Which of 10 antimony-doped crystals has a maximum gap near the Fermi level of 0.5 eV, within 0.1 eV? The maximum gap near the Fermi level is calculated for one candidate at a time, with r2SCAN in GPAW. Earlier calculations give the change in volume per atom for every candidate. These values are listed here.

| candidate | crystal structure | defect | change in volume (%) |
|---|---|---|---|
| SiGe2 | I-4m2 | Sb-doped, cell of 30 atoms | 1.76 |
| Zn2Sn3O8 | P6_3mc | Sb-doped, cell of 26 atoms | 5.17 |
| SiGe3O8 | Pmmm | Sb-doped, cell of 48 atoms | 3.10 |
| Mg2Pb4SeS5 | P3m1 | Sb-doped, cell of 36 atoms | -0.86 |
| LiHS | Pmc2_1 | Sb-doped, cell of 24 atoms | 6.28 |
| Ge4Te3Se | Pm | Sb-doped, cell of 32 atoms | 0.35 |
| SiGeSnN4 | Imma | Sb-doped, cell of 28 atoms | 3.16 |
| Al4GaInAs6 | C222 | Sb-doped, cell of 24 atoms | 2.13 |
| C | diamond | Sb-doped, cell of 32 atoms | 10.12 |
| SiGe | P6_3mc | Sb-doped, cell of 32 atoms | 1.99 |

The search relies on earlier results for antimony-doped crystals. In these, the maximum gap near the Fermi level is mostly larger where the change in volume per atom is larger.

The first candidate is Sb-doped LiHS. Its maximum gap near the Fermi level comes out as 1.9 eV.

That is too high. Next comes a crystal with a smaller change in volume per atom: Sb-doped Al4GaInAs6, at 2.13 %. It gives 1.5 eV.

The result is above the target. Sb-doped Mg2Pb4SeS5 has a smaller change in volume per atom (-0.86 %) and is tried next. It gives 0.2 eV.

The two latest results on a straight line point to a change in volume per atom near -0.17 %. Of the remaining crystals, Sb-doped Ge4Te3Se is closest, with 0.35 %. It gives 0.3 eV.

That is too low. Next comes a crystal with a larger change in volume per atom: Sb-doped SiGe2, at 1.76 %. It gives 0.8 eV.

End of search. The change in volume per atom of the wanted crystal should be between 0.35 % and 1.76 %. That estimate rests on the results and on the search rule. No untried candidate falls in this range. The closest result came from Sb-doped Ge4Te3Se: 0.3 eV. Total: five runs.